At which biaxial strain in the (0001) plane does the volume per atom of Ru (hcp) come to 13.91 Å³, within 0.03 Å³? We answer this with GFN1-xTB calculations in tblite 0.8.0. Runs are available at -1.6, -0.8, 0, +0.8 and +1.6 % and at no other setting.

The first run, at 0 %, gives 14.07 Å³. It is known that stretching a crystal usually gives it more volume. As the present result is too high, the search continues with -0.8 % and finds 13.90 Å³. This is within the tolerance, so the search ends.